At which pressure does the maximum zone-centre phonon frequency without LO shift of C11F7 (C2/m) reach 2346 cm⁻¹, within 3 cm⁻¹? We answer this with r2SCAN+D3(BJ) calculations in the unnamed code. In this exercise, calculations are limited to 0, 2, 4 and 8 GPa.

At 0 GPa, the first calculation gives 2294 cm⁻¹. Our first run sat at the end of the range of settings, and its value came out too low. Only settings on one side remain, so we try 4 GPa next, which gives 2323 cm⁻¹.

The linear estimate from the last two runs is about 7.2 GPa. Of the available settings, 8 GPa is nearest. It gives 2346 cm⁻¹. This is within the tolerance, so the search ends here.